Using VASP with PBEsol, candidates from 12 crystals of space group I4/mcm are calculated one by one until the net spin moment per atom matches 0.65 μB within 0.05 μB.

For each candidate, the mean nearest-neighbour distance was obtained in earlier calculations. The values are collected here.

| candidate | mean nearest-neighbour distance (Å) |
|---|---|
| FeSi2 | 2.38 |
| SrMnO3 | 2.04 |
| Co2Pd | 2.26 |
| MnCo2 | 2.20 |
| Co2Cu | 2.22 |
| MnZnO3 | 1.90 |
| MgMnO3 | 1.91 |
| Fe5SiB2 | 2.08 |
| Co2Ag | 2.25 |
| CaMnO3 | 1.98 |
| Co2Ni | 2.23 |
| CaFeF4 | 2.05 |

For crystals of space group I4/mcm, the mean nearest-neighbour distance and the net spin moment per atom mostly rise together in earlier results, with a larger mean nearest-neighbour distance going with a larger net spin moment per atom. The choice below follows this. Starting with MgMnO3, the result is 0.00 μB. Too low. A larger mean nearest-neighbour distance is needed, so Fe5SiB2 (2.08 Å) is next, giving 0.97 μB. Next, a linear estimate from the last two results gives a mean nearest-neighbour distance of about 2.02 Å, so SrMnO3 (2.04 Å) is calculated. It gives 0.00 μB. Drawing a straight line through the last two results gives a mean nearest-neighbour distance of about 2.07 Å. The closest remaining candidate is CaFeF4, at 2.05 Å, which gives 0.67 μB. Since the result lies within the tolerance, the search is over and this crystal is the one sought.